## Tuning the band gap of MgCdS2 (P3m1): a search over share of S replaced by Te

To find the share of S replaced by Te giving MgCdS2 (P3m1) a band gap of 1.134 eV (tolerance 0.007 eV), a series of LDA calculations was carried out in SIESTA 5.4.2. The geometries come from an earlier relaxation with PBE. The settings open to calculation are limited to 0, 16.7, 50, 83.3 and 100 %.

A first run at 50 % yields 1.286 eV.

This lies above the target. To establish the direction, a second run is carried out at 0 %, which gives 1.792 eV.

The last step went the wrong way, so the next run is at 83.3 %, on the other side. It gives 1.148 eV.

Continuing in the same direction, the next run at 100 % gives 1.131 eV.

The result is within the tolerance, and no further runs are needed.